The question is at which strain along the line at right angles to a shortest lattice vector under uniaxial stress the electron affinity of WMoS4 (single layer) reaches 4.060 eV, within 0.009 eV. I answer it with PBEsol calculations in VASP. For this check, calculations are possible at 0, +1, +2 and +3 % only, and I cannot add intermediate settings.

My first setting was 0 %, which gives 4.007 eV. I began at one end of the available settings. The value was too low, so the only settings left to try were on one side, and I continued with +2 %. It gave 4.121 eV. A linear estimate from the last two points puts the target near +0.9 %. I ran the closest setting, +1 %, and got 4.061 eV. That is within tolerance, so I stopped there.